The workflow calculates the surface energy of 13 films with (111) faces, one at a time. It stops when a result lies within 0.100 J/m² of 1.274 J/m². The calculations use PET-OMat-S in UPET 0.3.1. Earlier calculations provide the starting data. The table lists the mean nearest-neighbour distance for each candidate.

```
candidate     crystal structure    film  mean nearest-neighbour distance (Å)
Ni3Pt(111)           Cu3Au type   6.2 Å                                 2.54
CoSi2(111)             fluorite  15.4 Å                                 2.31
YPb3(111)            Cu3Au type  11.3 Å                                 3.23
ZnPt3(111)           Cu3Au type   4.5 Å                                 2.72
Ba(111)                     fcc  10.7 Å                                 4.46
Pd(111)                     fcc  20.5 Å                                 2.78
Mo(111)                     bcc   9.9 Å                                 2.59
YB6(111)                  Pm-3m   7.1 Å                                 1.79
FeCo3(111)           Cu3Au type   6.0 Å                                 2.48
Cs2ZrI6(111)              Fm-3m   6.7 Å                                 3.13
Mn8N(111)                 Fm-3m  16.5 Å                                 2.04
TiPt3(111)           Cu3Au type  13.5 Å                                 2.69
Al2Pt(111)         antifluorite  17.0 Å                                 2.55
```

Earlier results cover films with (111) faces. They show that a larger mean nearest-neighbour distance mostly comes with a lower surface energy. The workflow uses this to pick candidates.

1. Candidate one is Mo(111). It yields 2.985 J/m².
2. This result is too high. The next candidate therefore has a larger mean nearest-neighbour distance. It is Ba(111), with a mean nearest-neighbour distance of 4.46 Å. Its result is 0.186 J/m².
3. The target is higher than this result. The next choice is YPb3(111), whose mean nearest-neighbour distance is smaller, at 3.23 Å. It gives 0.324 J/m².
4. The value is too low. ZnPt3(111) is calculated next, because its mean nearest-neighbour distance of 2.72 Å is smaller. The result is 1.424 J/m².
5. A linear estimate from the last two results points to a mean nearest-neighbour distance of about 2.79 Å. The closest remaining candidate is Pd(111), with 2.78 Å. Its result is 1.264 J/m².

This crystal meets the tolerance. The search among candidates is complete.